Calculations with PET-OMAD-S+D3(BJ), run in UPET, are used to find the biaxial strain in the (0001) plane at which ScAlO3 (R32) has a volume per atom of 9.80 Å³ to within 0.02 Å³. The choice of setting is confined to -2, -1, 0, +1 and +2 %.

Starting at 0 % gives 9.87 Å³. The value so far is too high. Since stretching a crystal usually gives it more volume, the next setting is −2 %, which gives 9.65 Å³.

Drawing a straight line through the last two results gives about −0.6 %, so the next run is at −1 %, the nearest setting. It gives 9.76 Å³. No setting meets the target. −1 % and 0 % are neighbours, and 9.80 Å³ lies between their results, but neither is within the tolerance. The closest is −1 %, at 9.76 Å³. A straight line between the two reaches 9.80 Å³ at about −0.6 %.

All runs described above are listed below in the order in which they were carried out.

```
strain (%)  volume per atom (Å³)
0                           9.87
−2                          9.65
−1                          9.76
```